# A crystal with a set band gap among crystals of space group C2/m

One at a time, 10 crystals of space group C2/m are calculated with PBE0 in the unnamed code until one reaches a band gap of 4.586 eV, within 0.100 eV. The crystal structures were relaxed beforehand with PBEsol. The mean atomic mass is already known for every candidate:

\begin{tabular}{lr}
\hline
candidate & mean atomic mass (u) \\
\hline
Sc3Al2InN6 & 32.31 \\
Li2Nb4O11 & 33.03 \\
K2BiSbTe4 & 114.92 \\
Nb4Cu2O11 & 39.69 \\
Na2HfZnO4 & 44.23 \\
CeYAg2Se4 & 95.08 \\
Na2Al3AgO6 & 27.57 \\
Cs2BiSbTe4 & 138.37 \\
Na2Nb4O11 & 34.92 \\
Na2Cu2TeO6 & 36.06 \\
\hline
\end{tabular}

Within crystals of space group C2/m, earlier results indicate that the band gap is mostly smaller where the mean atomic mass is higher. This guides which candidate comes next. The search starts with Sc3Al2InN6, which gives 2.667 eV. This is too low, so the next candidate has a lower mean atomic mass: Na2Al3AgO6, at 27.57 u. It gives 4.624 eV. That matches the target of 4.586 eV, so this is the crystal sought. The search ends after two runs.